This section determines the pressure at which the mean nearest-neighbour distance of Li2AuGe (F-43m) reaches 2.6823 Å, within 0.0030 Å, using PBE calculations in VASP. Runs can be carried out at 0, 1.5, 3 and 4.5 GPa, and at no other setting.

Starting at 3 GPa, the calculation returns 2.6630 Å.

It is known that pressure usually brings the atoms closer together. As the result so far is too low, the search moves to 1.5 GPa, where the value is 2.6810 Å.

The target of 2.6823 Å is thereby met within the tolerance, and the search ends after two runs.